**Searching among crystals of the NiAs type for a chosen Fermi velocity**

Among 8 crystals of the NiAs type, the task is to identify a crystal whose Fermi velocity equals 5.3 ×10⁵ m/s within 0.2 ×10⁵ m/s. Each candidate in turn is calculated with LDA in SIESTA.

Earlier calculations give the mean nearest-neighbour distance for each candidate, as shown in the following table.

```
candidate,mean nearest-neighbour distance (Å)
TiSb,2.7603
SnS,2.8762
InBi,3.1038
AlAg,2.7479
FeSe,2.4534
NbS,2.4913
PdTe,2.7784
HgS,2.7299
```

The choice was guided by a trend seen in earlier results for crystals of the NiAs type, namely that a larger mean nearest-neighbour distance mostly comes with a higher Fermi velocity. The search begins with AlAg, for which the calculation gives 9.1 ×10⁵ m/s. With the result too high, NbS is chosen next for its smaller mean nearest-neighbour distance of 2.4913 Å. It gives 5.3 ×10⁵ m/s. This crystal is therefore the one that was sought, found after two runs.